We look for a crystal with an electron affinity of 3.192 eV within 0.090 eV among 9 films that contain potassium. Each candidate gets its own PBE calculation in SIESTA. Before these calculations, PBEsol relaxes the crystal structures. We start from the band gap of the candidates, which earlier calculations provide and the following table shows.

\begin{tabular}{lrrr}
\hline
candidate & crystal structure & film & band gap (eV) \\
\hline
KLaHf2O6(100) & I-42m & 8.5 Å & 3.62 \\
K2PtH4(100) & I4/mmm & 11.3 Å & 2.59 \\
KAgSiO3(001) & C2/c & 10.0 Å & 2.23 \\
KSbO3(11-20) & R-3 & 10.8 Å & 2.40 \\
CsKMnH6(110) & F-43m & 6.0 Å & 2.46 \\
KNa2SbS4(001) & I-42m & 11.7 Å & 2.24 \\
KClO4(001) & Pnma & 7.3 Å & 5.91 \\
K2BiSbTe4(010) & C2/m & 11.2 Å & 0.93 \\
KMo3Te3(0001) & P6\_3/m & 9.1 Å & 0.21 \\
\hline
\end{tabular}

Earlier results for films that contain potassium show that those with a larger band gap mostly have a smaller electron affinity. We use this to guide the choice.

A first calculation for KLaHf2O6(100) yields 1.985 eV.

Since the value is too low, we choose KAgSiO3(001), with a smaller band gap of 2.23 eV, and obtain 1.544 eV.

Contrary to the rule, KAgSiO3(001) lands further from the target, so other factors besides the band gap matter. We continue. We need a smaller band gap and take KMo3Te3(0001), with 0.21 eV. It returns 3.965 eV.

A straight line through the last two results places the target at a band gap of about 0.85 eV. Among the remaining candidates, K2BiSbTe4(010) comes nearest, with 0.93 eV, and gives 3.178 eV.

With this the target 3.192 eV is reached, and this crystal is our answer. The search uses four runs.